Our aim was to tune the biaxial strain in the (001) plane until the volume per atom of TiPt3Si4 (Pm) came within 0.02 Å³ of 14.97 Å³. All runs were done in VASP with r2SCAN. The calculations could be done at -2.25, -1.5, -0.75 and 0 % only.

The run at 0 % comes out at 15.31 Å³. Since stretching a crystal usually gives it more volume and our value was too high, it made sense to try −1.5 % next. That run gave 15.09 Å³.

A straight line through the last two runs reaches the target at about −2.32 %. The nearest setting we can use is −2.25 %, and it gives 14.98 Å³. This meets the target of 14.97 Å³ within the tolerance, which ends the search.